Crystals of four elements: screening by elastic constant C12

Calculations with PBE in VASP 6.6.1 are made, one candidate after another, to find which of 9 crystals of four elements reaches an elastic constant C12 of 18.79 GPa within 2.00 GPa.

The table below gives, for each candidate, the volume per atom obtained in earlier calculations.

```json
[
  {"candidate": "Li2CdSiTe4 (I-4)", "volume per atom (Å³)": 31.720},
  {"candidate": "AlGa2As2P (P3m1)", "volume per atom (Å³)": 22.704},
  {"candidate": "BeCdSi2P4 (I-4)", "volume per atom (Å³)": 19.158},
  {"candidate": "GaInSbAs (P3m1)", "volume per atom (Å³)": 30.045},
  {"candidate": "Al3Ga2SbAs4 (R3m)", "volume per atom (Å³)": 24.929},
  {"candidate": "Y3BePS4 (P-43m)", "volume per atom (Å³)": 22.518},
  {"candidate": "Zn4CdSeS4 (R3m)", "volume per atom (Å³)": 21.913},
  {"candidate": "Zr2Co2SbP (R3m)", "volume per atom (Å³)": 17.200},
  {"candidate": "GaBPN (P3m1)", "volume per atom (Å³)": 12.024}
]
```

Among crystals of four elements, a larger volume per atom has generally gone together with a lower elastic constant C12 in earlier results, and the search makes use of this. For Al3Ga2SbAs4, the first candidate, the calculation yields 39.48 GPa. As the result exceeds the target, the next candidate should have a larger volume per atom. GaInSbAs, with 30.045 Å³, gives 31.90 GPa. This is too high, so a crystal with a larger volume per atom is taken next: Li2CdSiTe4, whose volume per atom is 31.720 Å³. It gives 17.78 GPa. This value agrees with the target of 18.79 GPa within the tolerance, so this crystal is the one sought.